One of 12 crystals of four elements with a formation energy of −0.428 eV/atom, within a tolerance of 0.050 eV/atom, is sought. The candidates are calculated in turn with MACE-MPA-0, using MACE. Values of the mean nearest-neighbour distance are available from earlier calculations for all candidates and are summarised in the following table.

| candidate | mean nearest-neighbour distance (Å) |
|---|---|
| LuScTa2O8 (P2) | 1.9738 |
| RbLaAu4O8 (I-4) | 2.1227 |
| CdCuPb2O4 (P4/mmm) | 2.1352 |
| BaCu4Pb3Te8 (I4mm) | 2.7820 |
| ZnGa2GeO6 (I4/m) | 1.8957 |
| SrNbRu2Si2 (P4mm) | 2.5893 |
| ZnSnSbP (Pmm2) | 2.5251 |
| LiTlSnSb2 (P-4m2) | 3.0044 |
| Mn2GaCdNi4 (R-3m) | 2.4877 |
| NiPdIr2Si4 (Pm) | 2.3919 |
| NbAlCd2S6 (R3) | 2.4215 |
| Ti2Co3Pt2Ir (C2/m) | 2.6514 |

Earlier results for crystals of four elements show that those with a larger mean nearest-neighbour distance mostly have a higher formation energy. This is used to guide the choice of candidates.

1. The first candidate is LiTlSnSb2, for which a formation energy of −0.106 eV/atom is obtained.
2. To lower the result, a crystal with a smaller mean nearest-neighbour distance is required, and BaCu4Pb3Te8, with 2.7820 Å, is selected. It gives −0.362 eV/atom.
3. If the last two results are joined by a straight line, the target corresponds to a mean nearest-neighbour distance of about 2.7247 Å. Among the remaining crystals, Ti2Co3Pt2Ir, at 2.6514 Å, lies nearest. It yields −0.535 eV/atom.

After three runs, the search was ended without a match. On the basis of the results obtained and the rule that guided the search, the wanted crystal would be expected to have a mean nearest-neighbour distance between 2.6514 Å and 2.7820 Å, but none of the untried candidates falls in that interval. The closest result was obtained for BaCu4Pb3Te8, with −0.362 eV/atom.